This search looks for the share of Ti replaced by Nb that brings the lattice parameter c of Ti2Rh (I4/mmm) to 9.775 Å (tolerance 0.002 Å). Calculations use r2SCAN+rVV10 in the unnamed code. The available settings are limited to 0, 2.78, 5.56 and 10 %, and the answer must be sought among these.

The first run, at 2.78 %, gives 9.794 Å.

Above target. A second run at 0 % should show the direction. It gives 9.775 Å. Close enough to 9.775 Å, so we're done.